Locating a chosen minimum direct gap among crystals that contain oxygen

Calculations with PBE+D3(BJ), carried out in SIESTA 5.4.2 for one candidate after another, are used to find which of 10 crystals that contain oxygen has a minimum direct gap of 0.9 eV within 0.2 eV. Earlier calculations give the mean nearest-neighbour distance of each candidate, as listed in the following table.

| candidate | structure | mean nearest-neighbour distance (Å) |
|---|---|---|
| MgZn3O4 | Amm2 | 1.9576 |
| MgZnO2 | P3m1 | 1.9879 |
| Ga2O3 | R-3c | 1.9523 |
| CdSnO3 | R32 | 2.1449 |
| SnO2 | P4_2/mnm | 2.0994 |
| Si2N2O | Cmc2_1 | 1.6825 |
| Mg2SiH2O5 | Imm2 | 1.4782 |
| Mg3SnO4 | Cmmm | 2.1833 |
| Ag2Bi2SO3 | Imm2 | 2.3517 |
| AgBiO2 | R-3m | 2.1625 |

In the search that follows, one guide is the trend seen earlier for crystals that contain oxygen: where the mean nearest-neighbour distance is larger, the minimum direct gap is mostly smaller.

For AgBiO2, the first candidate, the calculation gives 2.0 eV. Being too high, the value points to a larger mean nearest-neighbour distance. Accordingly, Ag2Bi2SO3 (2.3517 Å) is calculated next, giving 0.4 eV. The result lies below the target. The next candidate therefore has a smaller mean nearest-neighbour distance, namely Mg3SnO4 at 2.1833 Å, and gives 1.3 eV. No further candidate remains whose mean nearest-neighbour distance lies between 2.1833 Å and 2.3517 Å, the range in which the results so far and the rule of the search locate a crystal with 0.9 eV. The best approach to it was made by Mg3SnO4, at 1.3 eV, and the search is concluded.